## Screening of films that contain yttrium for a target ionisation energy

The task was to find which of 9 films that contain yttrium has an ionisation energy of 4.188 eV, within 0.200 eV. The ionisation energy was calculated for one candidate at a time with PBE in SIESTA.

Previously calculated band gaps of the candidates are listed below.

```
candidate	crystal structure	film	band gap (eV)
Y2O3(0001)	R-3c	10.1 Å	2.878
YInP2(11-20)	R-3m	4.0 Å	1.110
YAl3N4(010)	Cm	8.2 Å	1.996
YSc5N6(100)	C2/m	9.7 Å	0.410
LuYV2O8(100)	I-4m2	7.1 Å	2.993
Y2ScBiN4(11-20)	–	8 Å, Bi at the surface	1.424
LaYSc2In2N6(110)	–	10 Å, La at the surface	0.498
YNbO4(001)	P2/c	5.3 Å	3.954
LaYO3(11-20)	P3m1	5.7 Å	2.970
```

Previous results for films that contain yttrium had shown that a larger band gap was mostly accompanied by a higher ionisation energy, and the next pick was based on this.

The initial candidate, YNbO4(001), yielded an ionisation energy of 7.079 eV. To bring the value down, a smaller band gap was needed. YAl3N4(010), at 1.996 eV, was calculated and returned 4.171 eV. This crystal fulfilled the target, 4.188 eV, and the search ended after two runs.